At which biaxial strain in the (001) plane does the maximum zone-centre phonon frequency without LO shift of CoSn2 (I4/mcm) come to 214.0 cm⁻¹, within 0.7 cm⁻¹? This was determined from PET-OMat-S calculations in UPET 0.3.1. Runs can only be performed at the following settings: -1.5, 0, +1.5 and +3 %.

The first run, at +3 %, gives 204.5 cm⁻¹. The first run was made at an extreme of the available settings, and its result was too low. Only settings on one side therefore remain, so 0 % was tried next. This gave 214.3 cm⁻¹. The result is close enough to the target of 214.0 cm⁻¹, and two runs were needed in total.